We look for a crystal with an elastic constant C12 of 41 GPa, within 5 GPa, among 9 crystals of the CsCl type. Each candidate is calculated separately with PET-OMat-S, using UPET. For each candidate, the mean nearest-neighbour distance has been computed before. The following table lists these values.

```
candidate,mean nearest-neighbour distance (Å)
MnMo,2.59
MgAu,2.86
ErZn,3.06
LiPb,3.09
ZnRh,2.62
ScRh,2.80
LaAl,3.29
MnRu,2.59
ScCd,3.07
```

The search is guided by a trend seen in earlier results for crystals of the CsCl type, where a larger mean nearest-neighbour distance mostly comes with a lower elastic constant C12.

We begin with LiPb, for which the calculation gives 17 GPa.

The value is below the target. The next candidate therefore has a smaller mean nearest-neighbour distance: ErZn, at 3.06 Å, gives 44 GPa.

The result falls within the tolerance, so this crystal is the one sought, found after two runs.